The question is which biaxial strain in the (001) plane gives NiPdSiGe (Pmn2_1) a volume per atom of 14.43 Å³, allowing 0.03 Å³. It is settled by TPSS calculations in VASP. Of all possible settings, only 0, +1.5, +3 and +4.5 % are covered by calculations.

Starting at +1.5 % yields 14.28 Å³.

The value so far is too low. Since stretching a crystal usually gives it more volume, the next setting is +3 %, on the side this points to. It gives 14.45 Å³.

The search is complete after two runs, since the result lies within the tolerance.